### Crystals that contain niobium: a search on volume per atom

Target: a volume per atom of 19.251 Å³, within 0.300 Å³. The candidates are 12 crystals that contain niobium. We run r2SCAN calculations in VASP, one crystal after another.

The mean atomic mass is already known for every candidate. It is listed below.

| candidate | structure | mean atomic mass (u) |
|---|---|---|
| TaNbP2 | Cm | 84 |
| Sc2ZrNbAg4 | Pmm2 | 88 |
| Nb3Ni3Si2GeSn | Pm | 70 |
| ZrHf2NbO8 | Cmmm | 56 |
| Ta2NbN3 | R32 | 83 |
| Nb3Bi | Pm-3n | 122 |
| Nb3Al3C4 | P3m1 | 41 |
| Rb2TaNbO6 | Pmm2 | 54 |
| TiTa3Nb2C3 | Cm | 90 |
| Ta3NbC4 | P-6m2 | 85 |
| Ta3NbO10 | P1 | 57 |
| Nb2AsP | Cc | 73 |

The choice is guided by earlier results for crystals that contain niobium. They show that a higher mean atomic mass mostly comes with a larger volume per atom.

We start with TiTa3Nb2C3. The result is 13.784 Å³.

The value falls short. Nb3Bi has a higher mean atomic mass, namely 122 u. We calculate it and get 19.174 Å³.

This is the crystal the search was after. It took two runs to find it.